## Steering Ba2SrO3 (P-3m1) towards a target volume per atom through the pressure

The aim here is to find the pressure at which Ba2SrO3 (P-3m1) has a volume per atom of 19.31 Å³, give or take 0.04 Å³, using calculations with PBEsol in SIESTA. The calculations can only be run at a fixed set of settings, however: 0, 1, 2, 3 and 4 GPa.

The opening run is made at 4 GPa and returns 18.70 Å³. So far the value is too low. Since pressure lowers the volume per atom, the next setting to try is 2 GPa, which gives 19.09 Å³. If the last two results are joined by a straight line, the target lies at about 0.9 GPa. The nearest setting available, 1 GPa, gives 19.30 Å³. That is within the tolerance, so the search stops here.